Find, among 11 crystals that contain ruthenium, one with a maximum atomic spin moment of 3.264 μB within 0.090 μB. Each candidate is calculated in turn with LAK in VASP. Before these calculations, the crystal structures were relaxed with PBE. From earlier calculations, the candidates have the following values of density of states near the Fermi level.

```
candidate  structure  DOS within 0.2 eV of the Fermi level (states/eV per atom)
NbRuO4          Cmmm                                                       0.34
Co7Ru           Cmm2                                                       0.69
Al2RuBiO6         R3                                                       0.40
BaSrRu2O6     P4/mmm                                                       0.25
AlNi6Ru       P4/mmm                                                       0.47
CoCuRu          I4mm                                                       0.86
FeRu            Cmmm                                                       0.57
NaLaRu2O6      I-42m                                                       0.27
HfRuSn2O6       C2/m                                                       0.17
FeRu       CsCl type                                                       0.98
Fe2RuBiO6         R3                                                       0.47
```

Use the trend found earlier for crystals that contain ruthenium: a higher density of states near the Fermi level mostly means a larger maximum atomic spin moment. Candidate 1 is Co7Ru, which gives 1.915 μB. The result is below the target, so we move to a higher density of states near the Fermi level and take FeRu (CsCl type), at 0.98 states/eV per atom. Result: 3.222 μB. So FeRu (CsCl type) is the crystal sought: 3.222 μB, found after two runs.